Goal: find, among 9 crystals that contain magnesium, one with a band gap of 4.369 eV (±0.200 eV). Each candidate is calculated in turn with PBE+D3(BJ) in VASP. The crystal structures used here were relaxed with PBE first.

Known mean atomic mass of each candidate:

| candidate | mean atomic mass (u) |
|---|---|
| LiMg2Ag (Heusler) | 41 |
| LiMg2Ga (Heusler) | 31 |
| MgSiO3 (C2/c) | 20 |
| Mg4CdO5 (I4/m) | 29 |
| Mg2Zn3O5 (Imm2) | 32 |
| SrMgF4 (Cmc2_1) | 31 |
| MgZnO2 (R-3m) | 30 |
| LaMg (CsCl type) | 82 |
| MgHgS2 (R3m) | 72 |

Earlier results for crystals that contain magnesium show that a higher mean atomic mass mostly goes with a smaller band gap, which guides the choice here. Starting with MgZnO2: 2.414 eV. As the value fell short of the target, MgSiO3, whose mean atomic mass is lower at 20 u, was calculated next and gave 4.472 eV. It matches 4.369 eV, which ends the search after two runs.